# Which of the crystals that contain cadmium has the wanted formation energy

This entry searches 11 crystals that contain cadmium for a formation energy of −1.140 eV/atom, within 0.040 eV/atom. Each candidate is calculated in turn with optB88-vdW in CP2K 2026.2. For all candidates, the mean atomic mass is known in advance. It is listed here.

```
candidate	mean atomic mass (u)
ZnCdSeS (P-6m2)	72.2
CaCdAu2 (Heusler)	136.6
Cd4TeSeS2 (P4mm)	90.0
InCd2AgSe4 (I-42m)	95.4
Cd3Pt2Sn (R3m)	141.0
Al2CdS4 (spinel)	42.1
Y2CdS4 (spinel)	59.8
CdGe2Cl6 (P-3m1)	52.3
SrCd2Ge2 (I4/mmm)	91.5
CaCdPt2 (Heusler)	135.7
AlCd2AgSe4 (I-42m)	84.4
```

Among crystals that contain cadmium, those with a higher mean atomic mass mostly have a higher formation energy. The search uses this as a guide. ZnCdSeS is calculated first. It gives −0.514 eV/atom. This is too high. A crystal with a lower mean atomic mass is next: Al2CdS4, with 42.1 u. It gives −1.220 eV/atom. A linear estimate from the last two results gives a mean atomic mass of about 45.5 u. The closest remaining candidate is CdGe2Cl6, at 52.3 u. The result is −1.137 eV/atom. This crystal is the match. The search took three runs.